On the band gap of crystals that contain gallium and the search for a target value

The aim is to find, among 10 crystals that contain gallium, a crystal whose band gap equals 1.17 eV to within 0.09 eV. Candidates are evaluated successively by PBEsol calculations with VASP 6.6.1.

Earlier calculations provide the mean nearest-neighbour distance for every candidate, as summarised in the following table.

| candidate | mean nearest-neighbour distance (Å) |
|---|---|
| Al3Ga3Sb2As4 (P3m1) | 2.488 |
| Sc2Al4GaBN8 (I-4m2) | 1.839 |
| Ga2In4SbAs5 (C2) | 2.572 |
| Sc6GaInN8 (C2) | 2.201 |
| YGa2In3N6 (Amm2) | 2.137 |
| GaCuS2 (P4/mmm) | 2.455 |
| GaBiO3 (Imma) | 2.069 |
| Cs2GaTlCl6 (Fm-3m) | 2.716 |
| Y3AlGa4N8 (C222) | 2.051 |
| BaLi2Ga2 (I4/mmm) | 2.752 |

Among crystals that contain gallium, previous calculations indicate that a larger mean nearest-neighbour distance generally accompanies a smaller band gap, and the selection is made accordingly.

The search starts with Sc6GaInN8, which gives 0.78 eV. The value lies below the target. The next candidate, GaBiO3, has a smaller mean nearest-neighbour distance of 2.069 Å and gives 1.23 eV. With this result, the desired crystal has been found after two runs in total.